# Finding the pressure that gives Mo4Te5Se3 (Pm) a chosen lattice parameter c

What pressure brings the lattice parameter c of Mo4Te5Se3 (Pm) to 12.57 Å? We accept anything within 0.05 Å and find it with r2SCAN+D3(BJ) calculations in VASP. The settings we can run are 0, 2, 4 and 8 GPa, and those are the only ones available to us.

Starting at 0 GPa, we get 13.59 Å. Here the physics tells us where to go: pressure usually shortens the lattice parameters. Our value is too high, so we step to 4 GPa and get 12.90 Å.

We moved in the right direction but fell short. The next run is further on, at 8 GPa, and gives 12.54 Å. Close enough, so no further runs are needed. An interpolation between the runs suggests that exactly 12.57 Å is reached at about 7.67 GPa.

Every run mentioned so far appears in the table below, earliest first.

| pressure (GPa) | c (Å) |
|---|---|
| 0 | 13.59 |
| 4 | 12.90 |
| 8 | 12.54 |